This section describes how I searched 10 sheets that contain hafnium for an ionisation energy of 6.02 eV (within 0.04 eV), computing the ionisation energy for each candidate in turn with LDA in GPAW. The structures used here are those obtained from an earlier relaxation with PBE+D3(BJ). The band gap of each candidate is known from earlier calculations and is listed below.

```
candidate        form  band gap (eV)
HfSnS4       3 layers           0.00
Zr2Hf2Se3S5  2 layers           0.37
HfSe2        2 layers           0.39
ZrHf2S6      4 layers           0.86
ZrHf2Se3S3   2 layers           0.41
Hf3Se2S4     2 layers           0.52
Zr2HfSe6     2 layers           0.22
HfSn2S6      2 layers           0.74
HfO2         3 layers           4.46
LiHf2CuSe5   2 layers           0.26
```

In earlier results for sheets that contain hafnium, the ones whose band gap is larger mostly have an ionisation energy that is higher. This trend, which I apply only within sheets that contain hafnium, guided the choice.

1. The first candidate is Zr2HfSe6, whose ionisation energy comes out as 5.69 eV.
2. To raise the result, I turned to HfSn2S6, which has a larger band gap of 0.74 eV. Its result is 6.69 eV.
3. From a linear estimate based on the last two results, the target corresponds to a band gap near 0.39 eV. The closest remaining candidate is HfSe2, with 0.39 eV. Its result is 6.28 eV.
4. Drawing a straight line through the two most recent results gives a band gap of roughly 0.17 eV. I therefore calculated LiHf2CuSe5 (0.26 eV), the nearest candidate left, and obtained 4.82 eV.
5. Because this is too low, I picked Zr2Hf2Se3S5 next, with a larger band gap (0.37 eV). The calculation yields 6.02 eV.

Zr2Hf2Se3S5 meets the target with 6.02 eV, after five runs.